Finding a given substitution energy within point defects in crystals that contain germanium

Target: a substitution energy of 3.12 eV, within 0.10 eV. Candidates: 11 point defects in crystals that contain germanium. Method: MACE-MPA-0 in MACE, one candidate per run.

Earlier calculations give the change in volume per atom of each candidate:

| candidate | crystal structure | defect | change in volume (%) |
|---|---|---|---|
| Ge2SiN4 | R3m | Ga-doped, cell of 28 atoms | 1.6 |
| SiGe5N8 | R-3m | Bi-doped, cell of 28 atoms | 6.1 |
| ZnGeO3 | R3c | Ga-doped, cell of 40 atoms | 0.5 |
| TiSiGe | F222 | Sn-doped, cell of 36 atoms | 1.8 |
| Si3Ge3Sn2 | Cm | Al-doped, cell of 32 atoms | -1.0 |
| In2Ge2O7 | Fd-3m | Te-doped, cell of 44 atoms | 7.8 |
| Si4GeSnN8 | Pm | Al-doped, cell of 28 atoms | 1.5 |
| Ba2MgInGe2 | Pmm2 | Mn-doped, cell of 24 atoms | -1.2 |
| Si3Ge5Sn2 | R3m | Sb-doped, cell of 30 atoms | 0.3 |
| Si3GeO8 | P1 | Al-doped, cell of 24 atoms | 4.1 |
| Si4Ge5Sn | Cm | Al-doped, cell of 30 atoms | 0.8 |

Earlier results for point defects in crystals that contain germanium show that a larger change in volume per atom mostly goes with a higher substitution energy. This guides the choice.

For Ga-doped ZnGeO3, the first candidate, the substitution energy comes out as -0.91 eV. Since the result lies below the target, Bi-doped SiGe5N8 comes next, with a larger change in volume per atom of 6.1 %. Its value is 3.09 eV. This crystal is the one sought, and the search ends.